## Finding the biaxial strain in the (100) plane that gives Fe3Ni8Pt (Pmmm) a chosen in-plane stress

The in-plane stress of Fe3Ni8Pt (Pmmm) is to be brought to -5.3 GPa, within 0.9 GPa, by choosing the biaxial strain in the (100) plane. PBEsol calculations in VASP are used. Calculations are available only at -3, -1.5, +1.5 and +3 %.

The first run is made at +3 %. The result is 6.9 GPa. The result so far was too high. Since more stretching needs more tensile stress, the next run used +1.5 %. It gave 3.9 GPa.

By a linear estimate, the target lies at about -3.1 %. The run is made at -3 %, the nearest possible setting. It yields -10.7 GPa. The last two runs define a straight line. It meets the target at about -1.3 %. The next run is at -1.5 %, the nearest setting. The result is -4.8 GPa. This is within the tolerance, and the search ended.